Of 13 crystals that contain tin, one is sought whose volume per atom comes to 18.071 Å³, within 0.600 Å³. Each candidate is calculated in turn with MACE-MPA-0 in MACE. For each candidate, the mean atomic mass is already available:

```
candidate	structure	mean atomic mass (u)
Ag2AuSn	Pmm2	133
Hf3SnPb2O9	P-3m1	81
Co5CuSn2	Pmm2	74
AuSn3	Cu3Au type	138
NiCu2Sn	F-43m	76
Tl2CdSnTe4	I-42m	144
Ti12In2SiSn	P-6m2	59
ZrHfSn2O8	Pmm2	53
Ge7Sn	Pmm2	78
MnAl2FeSn2	P-4m2	67
SnTeS	F-43m	93
Ag3Pd3Sn2	R3m	110
ZnSnO3	P2/c	46
```

Among crystals that contain tin, a higher mean atomic mass has mostly gone with a larger volume per atom in earlier results, and the search uses this as a guide.

1. Starting with SnTeS, the result is 29.387 Å³.
2. Since the value lies above the target, ZnSnO3 is chosen next for its lower mean atomic mass of 46 u. It yields 11.688 Å³.
3. To raise the result, a crystal with a higher mean atomic mass is taken: Ge7Sn (78 u). Its result is 24.827 Å³.
4. Drawing a straight line through the last two results gives a mean atomic mass of about 62 u. Ti12In2SiSn, with 59 u, lies nearest and yields 17.370 Å³.
5. A straight line through the last two results puts the target at a mean atomic mass of about 61 u. Of the crystals left, MnAl2FeSn2 comes nearest (67 u) and gives 17.496 Å³.

The result lies within the tolerance, so this crystal is the one sought. The search took five runs.